Target: longitudinal speed of sound of 5.614 km/s, within 0.100 km/s, among 11 crystals that contain aluminium. Method PET-OMat-S+D3(BJ), program UPET 0.3.1, one candidate per run. Earlier calculations give the volume per atom of all candidates. They are collected in the following table.

```
candidate	volume per atom (Å³)
InAlN2 (P-4m2)	12.84
AlGaIn2Sb4 (P-4m2)	31.88
Sc6AlInN8 (Pm)	11.06
YScAlInN4 (P2/m)	11.58
Y2ScAlN4 (P2/m)	12.12
ScAlGa2In2N6 (P1)	13.03
AlGa2In2P5 (C2)	22.21
AlGaSbAs (Pm)	25.88
AlGaIn2S6 (R3)	19.67
AlGaIn4As3P3 (Cm)	25.08
Al4As3P (P-43m)	22.10
```

The selection was guided by earlier results for crystals that contain aluminium, according to which those with a larger volume per atom mostly have a lower longitudinal speed of sound. Sc6AlInN8 is calculated first: 8.933 km/s. Since the result is too high, AlGaSbAs follows, its volume per atom being larger at 25.88 Å³. It gives 4.628 km/s. From a straight line through the latest two points, a volume per atom of about 22.49 Å³ is expected. AlGa2In2P5 (22.21 Å³) is calculated next: 5.570 km/s. This crystal is the one sought, and the search ends here.